For Sr2H2BrCl (P4mm), we search for the strain along [100] under uniaxial stress that yields a transverse strain of 0.57 % within 0.06 %, running PET-MAD-S 1.6+D3(BJ) calculations in UPET. Runs are available at -1.6, -0.8, +0.8 and +1.6 % and at no other settings.

Starting at +0.8 %, we find -0.29 %.
The value so far is too low. Since a crystal that is stretched in one direction usually shrinks across it, the search moves to -1.6 %, which gives 0.59 %.
With this result inside the tolerance, the search concludes.
From an interpolation between the runs, exactly 0.57 % falls at about -1.545 %.